We looked for an elastic constant C12 of 55 GPa, within 3 GPa, among 10 crystals that contain cadmium. One candidate at a time was calculated with PBEsol in VASP. Previous calculations give the formation energy of all candidates. They are summarised in the table that follows.

```
candidate           formation energy (eV/atom)
Mg2ZnCdS4 (P3m1)                         -1.05
InCd2CuS4 (I-42m)                        -0.56
CdF2 (fluorite)                          -2.17
CdS (NiAs type)                          -0.49
CsCdSb (P4/nmm)                          -0.41
AlCd2AgSe4 (I-42m)                       -0.57
Cd6TeSe3S2 (P31m)                        -0.54
Cd2HgTe2S (P3m1)                         -0.32
K4CdBi2 (R-3m)                           -0.34
ZnCdO2 (P4/mmm)                          -1.12
```

For crystals that contain cadmium, earlier results indicate that the elastic constant C12 is mostly lower where the formation energy is higher. The choice of candidates follows this trend. Cd6TeSe3S2 was calculated first and gave an elastic constant C12 of 45 GPa. Since the value was below the target, we chose a crystal with a lower formation energy. The choice was AlCd2AgSe4, at -0.57 eV/atom, which gave 50 GPa. The value was too low. The next candidate, Mg2ZnCdS4, has a lower formation energy of -1.05 eV/atom, and it gave 51 GPa. The last result fell short of the target. We therefore moved to a lower formation energy and calculated ZnCdO2 (-1.12 eV/atom), obtaining 119 GPa. The search ended without a match. Given the results so far and the rule that guided the search, the wanted crystal should have a formation energy between -1.12 eV/atom and -1.05 eV/atom. None of the untried candidates falls within this interval. The closest result was that of Mg2ZnCdS4, at 51 GPa.